Determination of the pressure at which ZrCo6Si3Ge3 (P-6m2) attains a given volume per atom

Calculations with r2SCAN in VASP 6.6.1 are used to determine the pressure at which the volume per atom of ZrCo6Si3Ge3 (P-6m2) equals 12.04 Å³, within 0.02 Å³. Calculations can be carried out at the following settings only: 0, 1.5, 3 and 6 GPa.

The search is begun at 1.5 GPa, where 12.29 Å³ is found. It is known that pressure lowers the volume per atom. With the current value too high, the setting is therefore moved to 3 GPa, and 12.20 Å³ is obtained. A straight line through the last two runs reaches the target at about 5.7 GPa. The nearest available setting is 6 GPa, which gives 12.03 Å³. The target of 12.04 Å³ is thus met within the tolerance, and the search is complete after three runs.